The task is to bring the band gap of ZnCdW2O8 (P2) to 2.821 eV, within 0.009 eV, by changing the biaxial strain in the (100) plane. Each run is a PBEsol calculation in VASP 6.6.1. The available settings are -1.5, 0, +1.5 and +3 %. Runs at any other setting are not possible.

We begin with +1.5 % and obtain 2.848 eV. Too high. With only one point, the direction is unclear. A run at 0 % gives 2.876 eV.

We draw a straight line through the last two results. It meets the target near +2.9 %. We run at +3 %, the closest setting, and get 2.802 eV. We end with the pair +1.5 % and +3 %. They are neighbours, and their results lie on either side of 2.821 eV. Neither is within the tolerance. The closer one is +3 %, at 2.802 eV. Along a straight line between the two results, the target would be reached at about +2.4 %.

The runs are summed up in the table that follows. They appear in the order in which they were made.

```
strain (%)  band gap (eV)
1.5                 2.848
0                   2.876
3                   2.802
```